We want to find the biaxial strain in the (111) plane that brings the in-plane stress of BN (zinc blende) to 5.26 GPa, with a tolerance of 1.00 GPa, using PW91 calculations in GPAW. Runs are available only at -1, -0.5, +0.5 and +1 %, and no intermediate settings may be used.

A first calculation at +1 % yields 9.86 GPa. At this stage the value is too high. It is known that more stretching needs more tensile stress, and so the setting -0.5 % should bring the value closer to the target. The run gives -5.29 GPa.

The straight line through the two latest runs meets the target at about +0.54 %. Taking the nearest available setting, +0.5 %, we find 5.05 GPa. Since this is close enough to the target of 5.26 GPa, no further runs are needed.